### Share of Ga replaced by Sc as a control on the lattice parameter a of Ga3InO6 (R3)

At which share of Ga replaced by Sc does the lattice parameter a of Ga3InO6 (R3) reach 5.35 Å, within 0.01 Å? I answer this question with calculations using PBEsol in the unnamed code. The available data are limited to the settings 0, 33.3, 66.7 and 100 %.

At 66.7 %, the starting point, the result is 5.28 Å.

The value is below the target, and a single run does not show which way to go. A second calculation at 0 % gives 5.13 Å.

A linear estimate from the last two results places the target near 98 %. I therefore ran at 100 %, the closest setting available, which gives 5.36 Å.

The result falls within the tolerance, and three runs were enough to reach it.